**Screening crystals that contain magnesium for a target formation energy**

The task is to find which of 15 crystals that contain magnesium has a formation energy of −0.7372 eV/atom, within 0.1000 eV/atom. The formation energy is calculated for one candidate at a time with PBEsol in Quantum ESPRESSO 7.5.

Earlier calculations give the following values of mean nearest-neighbour distance for the candidates.

```
candidate             structure  mean nearest-neighbour distance (Å)
MgCuSb             half-Heusler                                2.666
CaMg3O4                   Pm-3m                                2.200
MgCd4Te5                    R3m                                2.807
Mg2HgO3                  I4/mmm                                2.117
MgCd2TeS2                  P3m1                                2.560
MgSnP2                      R3m                                2.482
Ca2MgO3                   P-3m1                                2.277
SrMg2O3                    Immm                                2.123
MgZn2AsP                   P3m1                                2.510
Mg6Te5Se                  P-3m1                                2.907
Y2MgNiAg                   Cmmm                                2.785
Rb4SrMgZn2F12            I4/mmm                                2.199
MgMn3Se4                  P-4m2                                2.483
Mg3HgSe4                  P-43m                                2.580
MgNbO3         cubic perovskite                                2.144
```

Among crystals that contain magnesium, a larger mean nearest-neighbour distance has in earlier results mostly gone with a higher formation energy, and the choice is made accordingly.

Rb4SrMgZn2F12 is calculated first. Its formation energy is −2.9389 eV/atom.

With the value too low, the next choice is Y2MgNiAg, whose mean nearest-neighbour distance of 2.785 Å is larger. The calculation gives −0.3560 eV/atom.

Joining the two latest results by a straight line gives a mean nearest-neighbour distance of roughly 2.699 Å for the target. Among those left, MgCuSb, with 2.666 Å, lies nearest. Its result is −0.2893 eV/atom.

The result for MgCuSb moved away from the target, contrary to the rule of thumb, so the mean nearest-neighbour distance alone does not determine the outcome. The search continues. Since the value exceeds the target, the search moves to a smaller mean nearest-neighbour distance and takes MgCd2TeS2 (2.560 Å). Its result is −0.7222 eV/atom.

This lies within the tolerance, which identifies this crystal as the one sought.